# Searching films that contain tin for a chosen ionisation energy

We looked among 9 films that contain tin for one whose ionisation energy came to 7.0 eV, within 0.1 eV, calculating one candidate after another with RPBE in GPAW. The atomic positions and cells came from an earlier relaxation with PBEsol.

For each candidate, the band gap was known from previous calculations. These values are collected in the following table.

```
candidate          crystal structure             film  band gap (eV)
SnGeSiC(11-20)                  P3m1            3.7 Å            0.8
Si3Sn(010)                      Fmm2  9.6 Å, H-capped            0.9
GeSnO4(100)                     Cmmm            6.5 Å            1.2
Si2Sn(100)                  I4_1/amd  4.1 Å, H-capped            1.4
SnSiO4(100)                      I-4           10.5 Å            2.7
SnO2(0001)                    P3_121           10.4 Å            1.9
Si2GeSn(11-20)                  P3m1  8.1 Å, H-capped            1.4
Sn2PbTe2Se(11-20)               P3m1            4.4 Å            1.0
Sn2SeS(100)                   Pmn2_1            8.2 Å            1.0
```

The choice of candidates drew on a pattern seen earlier in films that contain tin: where the band gap was larger, the ionisation energy was mostly higher as well.

First came Si2Sn(100), and its ionisation energy turned out to be 4.6 eV.

The value was too low, pointing to a larger band gap. The next candidate, SnSiO4(100) with 2.7 eV, gave 7.8 eV.

That was too high, so the next candidate had a smaller band gap: SnO2(0001), with 1.9 eV. It gave 7.0 eV.

This was the crystal in question, since its value lay within the tolerance of the target.